This search runs through 15 crystals of four elements one at a time, calculating the Debye temperature with PET-OMat-S in UPET, until one gives 237.77 K within 20.00 K.

Candidates, with their mean atomic mass as already known:

```
candidate            mean atomic mass (u)
Sr2TiCrO6 (P4/mmm)                  37.11
TiNiGePb (Pmn2_1)                   96.60
PdPtSiGe (P2_1)                    100.55
LaTi2SbO6 (R3)                      45.24
CrMoSe2C2 (P2/m)                    54.99
Li2MnAlO4 (Pmn2_1)                  19.97
LiScTeS (Pmm2)                      52.89
MnCoNiPd (Pmmm)                     69.75
Al2InP2N (I-4m2)                    40.79
Hf2NbCN2 (I4mm)                     81.65
InCuAg4Sn2 (Pm)                    105.91
HfCo6Si3Ge3 (P-6m2)                 64.17
Y4MgScRh2 (R-3m)                    78.84
VW2CN2 (P3m1)                       76.44
ZrTiVSi6 (P2)                       39.84
```

The choice of the next candidate follows a trend from earlier results for crystals of four elements: where the mean atomic mass is higher, the Debye temperature is mostly lower.

The first candidate is LaTi2SbO6. Its Debye temperature comes out as 398.45 K.

The value is too high. The candidate MnCoNiPd has a higher mean atomic mass, 69.75 u, and its result is 411.19 K.

Contrary to the rule of thumb, MnCoNiPd lies further from the target. Factors other than the mean atomic mass play a part. The search goes on. Since the value is above the target, the search moves to a higher mean atomic mass. TiNiGePb, at 96.60 u, yields 230.80 K.

With this result inside the tolerance, the crystal is identified and the search is complete after three runs.